Among 11 crystals of space group I-4, I looked for one with a band gap of 1.144 eV, within 0.050 eV. I calculated the band gap with PBE+D3 in SIESTA, one candidate at a time. The structures used here had already been relaxed with PBEsol.

The table below gives the known mean atomic mass of every candidate.

```
candidate   mean atomic mass (u)
KLaAu4O8                   78.13
Si5GeN8                    23.22
AlGaIn2As4                 78.25
AlGaIn2P4                  56.28
CsLaAu4O8                  84.84
ZnHgSnS4                   73.27
RbLaAu4O8                  81.45
ZnIn2Se4                   87.27
Mg2SiSnN4                  31.43
NaLaAu4O8                  76.98
AlInHgTe4                 121.83
```

Earlier results show that, among crystals of space group I-4, a higher mean atomic mass mostly goes with a smaller band gap. This guided which candidate I tried next. I started with CsLaAu4O8, whose band gap came out as 1.260 eV. Too high. I picked ZnIn2Se4 next, with a higher mean atomic mass of 87.27 u, and obtained 1.113 eV. That matches the target of 1.144 eV within the tolerance, which makes this crystal the one sought. The search took two runs.